The task is to find, among 8 crystals of space group Pm that contain oxygen, one with a band gap of 2.70 eV within 0.04 eV. Candidates are calculated one by one with revPBE in SIESTA 5.4.2. The crystal structures were relaxed with PBEsol beforehand.

The mean atomic mass of the candidates, known in advance, is listed below.

| candidate | mean atomic mass (u) |
|---|---|
| HfTiSiGeO8 | 37.92 |
| CdPbS2O6 | 47.97 |
| TaNbBi2O8 | 68.32 |
| ZrTi2Pb3O9 | 63.50 |
| ZrHfSnPb3O9 | 76.93 |
| Hf2TiWO8 | 59.72 |
| HfSiGe2O8 | 39.99 |
| HfTi2SiO8 | 35.86 |

For crystals of space group Pm that contain oxygen, earlier results link a higher mean atomic mass to a larger band gap in most cases. The choice of the next candidate follows this trend.

For the first candidate, HfTiSiGeO8, the band gap comes out as 1.83 eV. The value is too low. With a higher mean atomic mass of 47.97 u, CdPbS2O6 is next and gives 2.69 eV. The result lies within the tolerance, so this crystal is the one sought. The search took two runs.